# Target bulk modulus within crystals that contain magnesium: candidate search

The search covers 13 crystals that contain magnesium, with a target bulk modulus of 53.7 GPa and a tolerance of 3.0 GPa. Calculations are made with SevenNet-0 in SevenNet 0.13.0, one candidate at a time.

The table below lists the mean nearest-neighbour distance of every candidate, as obtained in earlier calculations.

```
candidate,mean nearest-neighbour distance (Å)
MgMnO3 (R-3),1.9482
MgMoO4 (Cmcm),1.8400
CaMg3Te8 (R-3),2.8512
Mg2Si (antifluorite),2.7553
Mg3CdCu4O8 (Amm2),2.0004
MgO (zinc blende),1.9999
MgZnCd3Te5 (R3m),2.7953
MgPd (CsCl type),2.7603
Mg4ZnNi3O8 (P-6m2),2.0380
MgZr3 (Pm-3n),2.9146
Sr2MgSb2 (Cmc2_1),3.0672
CaMg2ZnCd2O6 (Cm),2.0534
MgZnCd2O4 (Pm),2.0496
```

Among crystals that contain magnesium, a larger mean nearest-neighbour distance has mostly been found together with a lower bulk modulus in earlier calculations, and the search is guided accordingly.

First, MgZnCd3Te5 is calculated. Its bulk modulus is 35.9 GPa.

Too low. A smaller mean nearest-neighbour distance is chosen next, that of Mg2Si (2.7553 Å), which yields 54.0 GPa.

The search ends with Mg2Si, whose value of 54.0 GPa meets the target of 53.7 GPa after two runs.